Goal: among 10 crystals of space group I-42d, find one with a minimum direct gap of 1.17 eV within 0.10 eV. The minimum direct gap is computed with LAK in VASP for one candidate after another.

I collected the volume per atom of the candidates from earlier calculations in the following table.

```
candidate  volume per atom (Å³)
AlAuTe2                   31.46
MgGeN2                    12.02
CdSiP2                    21.95
CdSiAs2                   25.11
CdGeP2                    23.54
SiPbP2                    23.95
InAgSe2                   29.78
MgGeP2                    22.50
GeSe2                     29.26
MgSiN2                    10.60
```

Earlier results for crystals of space group I-42d show that those with a larger volume per atom mostly have a smaller minimum direct gap. This relation guides the choice among the candidates.

1. The first candidate is CdGeP2, with a minimum direct gap of 1.41 eV.
2. Since the result is above the target, I picked a crystal with a larger volume per atom: CdSiAs2, at 25.11 Å³. It gives 1.16 eV.

That matches the target of 1.17 eV, and the search ends after two runs.